Which strain along [0001] under uniaxial stress gives BaTiO3 (R3m) the minimum direct gap I want

I wanted the strain along [0001] under uniaxial stress at which BaTiO3 (R3m) has a minimum direct gap of 4.658 eV, to within 0.020 eV. To find it, I ran G0W0@LDA in ABINIT 10.8.3. The crystal structures were relaxed with PBE before these calculations. I have -2, -1, 0, +1 and +2 % to choose from when setting up runs, and nothing in between.

First run: -2 %, result 4.548 eV. The next run uses -1 % and gives 4.669 eV. I chose it because the first run, made at the extreme setting, gave a result that was too low, so only settings on one side were left. That is close enough to 4.658 eV, so I ended the search here.